Calculations with PBEsol in GPAW locate the biaxial strain in the (0001) plane at which the volume per atom of HfN (NiAs type) comes to 11.29 Å³, accepting a deviation of 0.02 Å³. We compute this quantity only at -1, -0.5, 0, +0.5 and +1 %.

The first run, at 0 %, gives 11.46 Å³. With the current value too high, we turn to −0.5 %, because stretching a crystal usually gives it more volume. This run yields 11.37 Å³. A linear estimate from the last two runs puts the target near −0.94 %, so we run at −1 %, the closest available setting, and obtain 11.29 Å³. This run satisfies the tolerance and completes the search.

The complete set of runs, in the order we ran them, is as follows.

```json
[
  {"strain (%)": 0, "volume per atom (Å³)": 11.46},
  {"strain (%)": -0.5, "volume per atom (Å³)": 11.37},
  {"strain (%)": -1, "volume per atom (Å³)": 11.29}
]
```